Question: which of 13 crystals of four elements has an effective hole mass of 1.951 mₑ, within 0.040 mₑ? The effective hole mass is calculated for one candidate at a time, with PBE in CP2K 2026.2. The crystal structures were relaxed beforehand with r2SCAN.

Earlier calculations give the minimum direct gap of each candidate:

```
candidate    structure  minimum direct gap (eV)
YScBN3              Pm                    1.010
Mg3Zn2Cd3S8         Pm                    1.866
Hf2SnPbO6         Amm2                    2.495
Al2Ga3InN6          Cm                    1.860
ZrSiGe2O6         Amm2                    3.118
Zr2TiPb3O9        Amm2                    2.877
LaLuAl2O6        I-42m                    3.779
SiGeSn4O8         P3m1                    1.522
NbSi2BiO8        I-4m2                    0.969
TaNbAl2O8         Pnc2                    3.068
Mg2Cd4Se3S3       P3m1                    1.065
SrZrAl2O6        I-42m                    2.873
Mg2GeSnO6           R3                    3.407
```

Earlier results for crystals of four elements show that those with a larger minimum direct gap mostly have a larger effective hole mass. This guides the choice.

1. First candidate: Al2Ga3InN6, with an effective hole mass of 0.601 mₑ.
2. To bring the value up, Mg2GeSnO6 is chosen (minimum direct gap 3.407 eV, larger). Result: 1.927 mₑ.

This crystal fits the target, and the search ends after two runs.